### Selection of a crystal by density from crystals that contain oxygen

One candidate at a time, r2SCAN calculations in VASP 6.6.1 give the density of 10 crystals that contain oxygen, until one reaches 5.7 g/cm³ within 0.2 g/cm³. The table lists the known mean atomic mass of every candidate.

| candidate | structure | mean atomic mass (u) |
|---|---|---|
| TiWO4 | Pmn2_1 | 49 |
| SrZr3O6 | R32 | 46 |
| WSnO4 | Pnna | 61 |
| AlAuO2 | P6_3/mmc | 64 |
| Na2TaNbO6 | Pmm2 | 42 |
| GaInO3 | C2/m | 47 |
| Hf2NbAlO8 | I-4 | 50 |
| LuTaO4 | P-42_1m | 70 |
| Mg3CuO4 | Pm-3m | 25 |
| TiNbV2O8 | P2/m | 31 |

The choice is guided by earlier results for crystals that contain oxygen: where the mean atomic mass is higher, the density is mostly higher as well.

The search begins with AlAuO2, at 9.6 g/cm³. Too high, so we move to a lower mean atomic mass: TiNbV2O8, with 31 u, gives 4.9 g/cm³. A straight line through the last two results puts the target at a mean atomic mass of about 37 u. Of those left, Na2TaNbO6 comes nearest (42 u) and gives 5.6 g/cm³. With the target of 5.7 g/cm³ met within tolerance, this crystal ends the search. In total, three runs were made.